The goal is a minimum direct gap of 0.86 eV for Sc4InN5 (Immm), within 0.01 eV. We vary the biaxial strain in the (010) plane and calculate with PBE in VASP 6.6.1. Calculations are available only at -0.8, 0, +0.8 and +1.6 %.

A first run at +0.8 % yields 0.76 eV. The value lies below the target. A second run, at -0.8 %, gives 0.86 eV and shows the direction. The tolerance is met, and the search ends here.